The Fermi velocity of Ru (hcp) depends on the biaxial strain in the (11-20) plane. Using PBEsol in FLEUR MaX-R8.1, we search for the setting that brings it to 6.84 ×10⁵ m/s, within 0.01 ×10⁵ m/s. Each run must use one of the following settings: -3.6, -2.4, -1.2 and 0 %.

Starting at 0 %, the value comes out as 6.61 ×10⁵ m/s. An extreme setting was tried first. Its result falls short of the target, which leaves settings on one side only. Next: -1.2 %, with 6.74 ×10⁵ m/s.

A straight line through the last two runs reaches the target at about -2.1 %. The nearest available setting is -2.4 %, which gives 6.84 ×10⁵ m/s. The result falls within the tolerance, and the search stops after three runs.